**Memo: which of the crystals that contain rubidium meets the wanted transverse speed of sound**

I want to find which of the 15 crystals that contain rubidium reaches a transverse speed of sound of 1.35 km/s, within 0.10 km/s. To answer this I calculate one candidate at a time with SevenNet-l3i5+D3(BJ) in SevenNet. The candidates and their mean nearest-neighbour distances, taken from earlier calculations, are listed below.

| candidate | structure | mean nearest-neighbour distance (Å) |
|---|---|---|
| RbHf2AlS6 | P4/mmm | 2.50 |
| RbHf2AlSO5 | Pmmm | 2.10 |
| RbHf2AlO6 | P4/mmm | 2.03 |
| Cs3Rb5O4 | Cm | 2.77 |
| RbNaTa2O6 | P4/mmm | 2.16 |
| Rb2TaNbO6 | I4mm | 2.10 |
| RbHf2AlS5O | Amm2 | 2.30 |
| Rb3Cr2Cl9 | P6_3/mmc | 2.57 |
| Rb3W2Cl9 | P6_3/mmc | 2.64 |
| RbHf2AlS4O2 | Cmmm | 2.25 |
| RbGaH8N4 | P4/n | 1.22 |
| RbInH8N4 | P4/n | 1.24 |
| Cs3RbO2 | R-3m | 2.82 |
| CsRbCl2 | P4/mmm | 3.50 |
| Rb3Mo2Cl9 | P6_3/mmc | 2.65 |

Earlier results for crystals that contain rubidium show that those with a larger mean nearest-neighbour distance mostly have a lower transverse speed of sound. This relation guides the choice among the candidates.

1. For RbHf2AlS5O, the first candidate, I get 2.66 km/s.
2. Since the result is above the target, I picked a crystal with a larger mean nearest-neighbour distance: Cs3Rb5O4, at 2.77 Å. It gives 1.00 km/s.
3. A straight line through the last two points gives a target mean nearest-neighbour distance of roughly 2.67 Å. Among those left, Rb3Mo2Cl9 is closest at 2.65 Å, and its result is 1.38 km/s.

This is the crystal I was looking for, so the search ends here.